At which biaxial strain in the (0001) plane does the density of RbYS2 (R-3m) come to 3.799 g/cm³ within 0.008 g/cm³? This was determined from a series of PBEsol calculations performed with Quantum ESPRESSO 7.5. Runs are available at -3, -2, -1 and 0 % and at no other settings.

The initial setting of 0 % results in 3.753 g/cm³. The current value is too low. As stretching a crystal usually lowers its density, the appropriate next setting is -2 %, and this yields 3.859 g/cm³. From the last two runs, a linear estimate puts the target at approximately -0.9 %. At -1 %, the closest available setting, the value is 3.805 g/cm³. This meets the target within the tolerance, and the search is therefore complete.